**Finding a target ionisation energy among films that contain bismuth**

Which of 12 films that contain bismuth has an ionisation energy of 7.426 eV, within 0.100 eV? The ionisation energy is calculated with PBEsol in the unnamed code, one candidate at a time.

Earlier calculations give the band gap of each candidate. The table lists these values.

<table>
<tr><th>candidate</th><th>crystal structure</th><th>film</th><th>band gap (eV)</th></tr>
<tr><td>Li2NbBiO6(11-20)</td><td>R-3</td><td>7.8 Å</td><td>1.10</td></tr>
<tr><td>BiVO4(100)</td><td>I4_1/amd</td><td>11.0 Å</td><td>2.48</td></tr>
<tr><td>GaBiO3(001)</td><td>Pcca</td><td>19.8 Å</td><td>1.90</td></tr>
<tr><td>Bi2Se3(010)</td><td>Pnma</td><td>4.1 Å</td><td>1.09</td></tr>
<tr><td>SrAgBiSe3(010)</td><td>P2_1/m</td><td>8.4 Å</td><td>1.34</td></tr>
<tr><td>BaAgBi(11-20)</td><td>P6_3/mmc</td><td>9.8 Å</td><td>0.34</td></tr>
<tr><td>LaBiTe2O(110)</td><td>P4/nmm</td><td>8.5 Å</td><td>0.36</td></tr>
<tr><td>Bi2SO2(100)</td><td>Pnnm</td><td>5.7 Å</td><td>1.12</td></tr>
<tr><td>AlGaBi2(11-20)</td><td>P3m1</td><td>8.9 Å</td><td>0.61</td></tr>
<tr><td>Bi2SeO2(100)</td><td>I4/mmm</td><td>7.7 Å</td><td>1.42</td></tr>
<tr><td>SrBi2O6(11-20)</td><td>P-31m</td><td>11.1 Å</td><td>0.87</td></tr>
<tr><td>Ge2BiSbTe5(010)</td><td>Cm</td><td>6.1 Å</td><td>0.67</td></tr>
</table>

The choice follows a trend seen in earlier results for films that contain bismuth. Those with a larger band gap mostly have a higher ionisation energy. We start with BaAgBi(11-20). The calculated ionisation energy is 3.539 eV. The value falls short of the target. A larger band gap is called for. BiVO4(100) has 2.48 eV and gives 7.444 eV. This is the crystal that was looked for. The search took two runs.